For Ti3Nb3Al2C4 (P-3m1), the biaxial strain in the (0001) plane that gives a density of 5.539 g/cm³ within 0.010 g/cm³ is determined with PBEsol, using VASP. Only the settings 0, +1, +2 and +3 % are available for runs.

A first run is made at 0 % and gives 5.670 g/cm³. Because stretching a crystal usually lowers its density, and the value so far is too high, the search was moved to +1 %. A value of 5.601 g/cm³ was found. A straight line through the last two runs reaches the target at about +1.9 %. The nearest available setting, +2 %, gives 5.536 g/cm³. The tolerance is met, and the search is concluded after three runs.